Mean nearest-neighbour distance target across crystals of space group Pm

Which of 9 crystals of space group Pm has a mean nearest-neighbour distance of 2.316 Å, within 0.030 Å? Candidates are calculated one by one with PW91 in SIESTA 5.4.2.

Mean atomic mass, already available, per candidate:

| candidate | mean atomic mass (u) |
|---|---|
| Co3NiSi3Ge | 49.0 |
| Ni2Ir2Si3Ge | 82.3 |
| YScAl2N4 | 30.5 |
| Ni2Pt2Si3Ge | 83.1 |
| ZnHgSeSO8 | 42.1 |
| CoNi2PtSi4 | 60.5 |
| Sn2Te3Se | 116.5 |
| NiPd2PtSi4 | 72.4 |
| In3SbAsP | 95.4 |

For crystals of space group Pm, a higher mean atomic mass has mostly gone with a larger mean nearest-neighbour distance in earlier results. That trend steers the selection.

Ni2Pt2Si3Ge is run first and gives 2.363 Å. Result too high. Next candidate NiPd2PtSi4, mean atomic mass 72.4 u, lower than before. Result 2.406 Å. NiPd2PtSi4 moves away from the target despite its mean atomic mass. The rule of thumb is only rough. Result too high. Next candidate CoNi2PtSi4, mean atomic mass 60.5 u, lower than before. Result 2.322 Å. This crystal is the one the search was looking for.